**Crystals that contain gallium screened by minimum direct gap**

This experiment searches 12 crystals that contain gallium for a minimum direct gap of 1.965 eV, with a tolerance of 0.100 eV. The minimum direct gap of each candidate is obtained separately with HSE06 in VASP. No relaxation was performed at this stage. The structures had already been relaxed with r2SCAN. For each candidate the mean atomic mass is known in advance. The table gives these values.

| candidate | structure | mean atomic mass (u) |
|---|---|---|
| Ga3B2P4N | R3m | 36.87 |
| Sc2AlGaN4 | P3m1 | 30.33 |
| Sc3GaN4 | R-3m | 32.58 |
| GaBP2 | P-4m2 | 35.62 |
| AlGaBN3 | P3m1 | 24.92 |
| GaIn3N4 | R-3m | 58.78 |
| AlGa6As5P2 | R3m | 62.99 |
| GaGe2SbTe5 | Cm | 108.30 |
| GaTlSe2 | I4/mcm | 108.01 |
| Al2Ga3As5 | Imm2 | 63.77 |
| GaIn3P4 | Pmm2 | 67.26 |
| AgGaS2 | I-42d | 60.43 |

For crystals that contain gallium, previous results show that the minimum direct gap is mostly smaller where the mean atomic mass is higher. The next candidate is chosen with this in mind. Candidate 1: Sc2AlGaN4. Result: 3.966 eV. This is too high, so a crystal with a higher mean atomic mass is taken next: GaIn3P4, with 67.26 u. It gives 1.571 eV. A straight line through the last two results puts the target at a mean atomic mass of about 61.18 u. Of the remaining candidates, AgGaS2 (60.43 u) comes nearest, and it gives 2.276 eV. On a linear estimate the target corresponds to a mean atomic mass of about 63.44 u. Among those left, Al2Ga3As5 lies closest with 63.77 u. Its result is 1.921 eV. That identifies the crystal in question, and the search stops here.